The task is to determine the biaxial strain in the (0001) plane that brings the mean nearest-neighbour distance of MnCoGe (P6_3/mmc) to 2.4412 Å ± 0.0010 Å, by calculations with SevenNet-l3i5 in SevenNet. The accessible settings are limited to 0, +0.8, +1.6 and +2.4 %.

At +2.4 %, the starting point, the result is 2.4512 Å. It is established that stretching a crystal usually moves its atoms apart. With the value so far too high, the search continues at +1.6 %. The result is 2.4413 Å. With the target at 2.4412 Å, the result falls within the tolerance. The search therefore stops.